## Adjusting strain along [001] under uniaxial stress to reach a target volume per atom for Sc2CdTe4 (I-4)

The aim here is to find the strain along [001] under uniaxial stress for which Sc2CdTe4 (I-4) has a volume per atom of 38.07 Å³, to within 0.03 Å³. Calculations were carried out with UPET 0.3.1 at the PET-OMat-S level. Runs are available at -4.5, -3, -1.5 and 0 % and at no other settings.

Starting at −1.5 %, we obtain 37.94 Å³.

Given that stretching a crystal usually gives it more volume, and that the value found so far is too low, the search continues at 0 %. The result there is 38.05 Å³.

With the target of 38.07 Å³ now matched within the tolerance, the search ends after two runs.